Using r2SCAN in VASP 6.6.1, I calculated the formation energy for one candidate at a time, to find which of 13 crystals that contain tungsten reaches -0.76 eV/atom within 0.03 eV/atom.

For all candidates the mean atomic mass was already available, as follows:

```
candidate	structure	mean atomic mass (u)
RuWSi	half-Heusler	104.33
Ti3Cu5IrW	Amm2	83.74
Ti2W5	C2/m	144.99
Ti3VWC5	R3m	43.84
VWC	Pna2_1	82.26
TaNb4W2Mo3	Amm2	120.81
WSe3	P4/ncc	105.19
Ta2WMoP4	Pmm2	95.70
LiWSbO6	Imma	45.39
WSnSe4	Imma	103.07
W3C	Pnma	140.88
Zr2WMo3N6	Cm	61.52
Ta3WSi2Ge2	Pm	116.01
```

Earlier results for crystals that contain tungsten show that those with a higher mean atomic mass mostly have a higher formation energy. I used this to guide the choice of candidates.

For W3C, the first candidate, the result was 0.17 eV/atom. As the value was too high, I moved to Ti3Cu5IrW, whose mean atomic mass of 83.74 u is lower. It gave -0.09 eV/atom. This value is too high. A lower mean atomic mass was called for, so I chose Ti3VWC5, at 43.84 u, which gave -0.76 eV/atom. This is the crystal I was looking for, so the search ends here.